The goal is a transverse speed of sound of 2.32 km/s, within 0.08 km/s. The candidates are 10 crystals of space group Cm. We calculate them one after the other with MACE-MPA-0+D3(BJ), using MACE 0.3.16. The table below lists the known mean atomic mass of each candidate.

```
candidate       mean atomic mass (u)
Li4Sn2S5O                       36.8
Mg2ScGa3O8                      30.8
Sc2SiSnO7                       31.7
Ga3In3AsP5                      65.3
Rb2KNaS6                        42.5
Al3Ga3SbAs5                     65.5
Al4Ga4PN7                       32.2
AlGa3In2Sb3As3                  88.0
Y2Sc3AlN6                       35.3
MgZn3Cd2O6                      45.1
```

Which candidate comes next? For crystals of space group Cm, earlier results help. A higher mean atomic mass there mostly means a lower transverse speed of sound.

First we calculate Rb2KNaS6. Its transverse speed of sound is 1.81 km/s. Too low. We move to a lower mean atomic mass and choose Al4Ga4PN7, whose mean atomic mass is 32.2 u. The result is 4.24 km/s. A linear estimate from the last two results gives a mean atomic mass of about 40.3 u. Among the crystals left, Li4Sn2S5O is nearest, at 36.8 u. It gives 2.29 km/s. This value is close enough to 2.32 km/s. We have found our crystal.